Among 9 crystals of two elements, we looked for a bulk modulus of 49 GPa to within 2 GPa, calculating one candidate at a time with PBE+D3(BJ) in GPAW.

The volume per atom of each candidate was already known from earlier calculations and is listed below.

```
candidate  structure  volume per atom (Å³)
TaSe2      CdI2 type                 20.98
BiSe3         P4/mmm                 25.34
GeS2           I-42d                 23.00
CdSe          P4/nmm                 24.13
GaTe        P6_3/mmc                 29.92
Al2S3          P-3m1                 18.18
BiTe           P-3m1                 33.50
HfS2           I-42d                 27.17
GaS        NiAs type                 17.81
```

Earlier results had shown that, for crystals of two elements, the volume per atom and bulk modulus mostly move in opposite directions, a larger volume per atom going with a lower bulk modulus. This informed the choice.

First calculated was GaTe, with a bulk modulus of 27 GPa.

The result fell short of the target, so we went to CdSe, whose volume per atom of 24.13 Å³ is smaller. It gave 33 GPa.

Since the result was too low, we chose TaSe2, with a smaller volume per atom (20.98 Å³). Its result was 50 GPa.

That matched the target of 49 GPa, and no further crystals were checked.